## Finding a crystal with a set effective hole mass among crystals that contain lanthanum

Out of 11 crystals that contain lanthanum, we wanted the one whose effective hole mass is 1.066 mₑ, give or take 0.060 mₑ. Each candidate was calculated in turn with optB88-vdW, using SIESTA.

Here is the band gap of each candidate, taken from earlier calculations:

```
candidate	band gap (eV)
LaYAl2O6 (P-3m1)	3.4
La2ScInO6 (R3)	4.0
La2ScAlO6 (R-3)	4.3
LaHO (Fddd)	2.2
LaScO3 (R-3c)	4.0
LaIO (P4/nmm)	3.2
La2ZnP2Te (P-6m2)	1.1
La2CdP2Te (P-6m2)	1.1
LaScNb2O8 (Cm)	2.7
LaYO3 (P3m1)	4.0
La2MgP2Te (P-6m2)	1.3
```

The choice is guided by earlier results for crystals that contain lanthanum: in those, a larger band gap mostly came with a larger effective hole mass. Starting with LaScO3, the calculated effective hole mass is 0.836 mₑ. This is less than the target, which points toward a larger band gap. La2ScAlO6, with 4.3 eV, gives 1.032 mₑ. This is close enough to the target of 1.066 mₑ, so the search ends here, after two runs.